PBE calculations in the unnamed plane-wave code are used to find at which share of Ni replaced by Mn the density of Fe2CoNi3Pt2 (C2/m) equals 12.2 g/cm³, within 0.1 g/cm³. The accessible settings are limited to 0, 33.3, 66.7 and 100 %, and no intermediate values can be run.

At 100 %, the first run gives 11.1 g/cm³. With the first run at the end of the available range and its result too low, all remaining candidates lie on one side. 66.7 % is tried next and gives 11.5 g/cm³.

From a linear estimate through the last two runs, the target lies near 8 %. The run at 0 %, the closest available, gives 12.2 g/cm³. The search is complete, since this value is within the tolerance.